### A target substitution energy among point defects in crystals that contain nitrogen

We're looking among 13 point defects in crystals that contain nitrogen for one with a substitution energy of 2.64 eV, give or take 0.20 eV. Each candidate is calculated with MACE-MPA-0+D3(BJ) in MACE 0.3.16, one after the other. We can start from what earlier calculations tell us, namely the change in volume per atom of each candidate:

| candidate | crystal structure | defect | change in volume (%) |
|---|---|---|---|
| Li16Nb2N8O | R-3 | Pb-doped, cell of 27 atoms | 16.78 |
| Y3InN4 | R-3m | Sn-doped, cell of 32 atoms | −0.71 |
| TiSi5N8 | Pm | C-doped, cell of 28 atoms | 0.81 |
| Al3GaIn2N6 | P3m1 | Si-doped, cell of 36 atoms | 3.99 |
| CdSiN2 | R3m | Ag-doped, cell of 28 atoms | −1.26 |
| Zn2GaNO2 | Cmc2_1 | Pb-doped, cell of 36 atoms | 3.20 |
| GaIn3N4 | P3m1 | O-doped, cell of 32 atoms | 0.35 |
| Zr2SN2 | P6_3/mmc | As-doped, cell of 30 atoms | 0.82 |
| ZnSiN2 | R3m | Ga-doped, cell of 28 atoms | −0.16 |
| Si2N2O | Cmc2_1 | Se-doped, cell of 30 atoms | 3.57 |
| ZrCdN2 | R-3m | C-doped, cell of 28 atoms | 0.25 |
| Ga6AsN5 | P31m | Pb-doped, cell of 36 atoms | 2.80 |
| ScInN2 | R-3m | Ge-doped, +1.2% biaxial strain in the (0001) plane, cell of 28 atoms | 3.53 |

The choice is guided by earlier results for point defects in crystals that contain nitrogen, in which a larger change in volume per atom mostly came with a higher substitution energy.

So we try C-doped ZrCdN2 first, and the substitution energy is 2.43 eV. Too low. We go to a larger change in volume per atom and take C-doped TiSi5N8, whose change in volume per atom is 0.81 %. That gives 2.74 eV. This is close enough to the target of 2.64 eV, so the search can stop with this crystal.